### Screening crystals of space group I-4 by minimum direct gap

The aim is to find, among 12 crystals of space group I-4, one whose minimum direct gap comes to 0.401 eV, within 0.100 eV. I ran RPBE in GPAW for one candidate at a time. The geometries were relaxed with PBEsol in a separate step before I ran these calculations.

Each candidate is listed below with its mean atomic mass, known in advance.

| candidate | mean atomic mass (u) |
|---|---|
| MgZn4O5 | 37 |
| GaInTe5 | 118 |
| SnSiO4 | 35 |
| Ga2CuAgSe4 | 78 |
| YPS4 | 41 |
| LaPS4 | 50 |
| InPS4 | 46 |
| Zr2SiGeO8 | 34 |
| HfSi5N8 | 31 |
| MgCd4O5 | 55 |
| Si5GeN8 | 23 |
| ZrSnSe4 | 88 |

In my earlier results for crystals of space group I-4, those with a higher mean atomic mass mostly have a smaller minimum direct gap. I used this to guide the choice, but only within crystals of space group I-4.

For the first candidate, Ga2CuAgSe4, I obtained 0.235 eV. The value lies below the target, so I went on to MgCd4O5, whose mean atomic mass is lower (55 u). It gave 0.411 eV. The value is close enough to 0.401 eV, so this crystal is the one I wanted, found after two runs.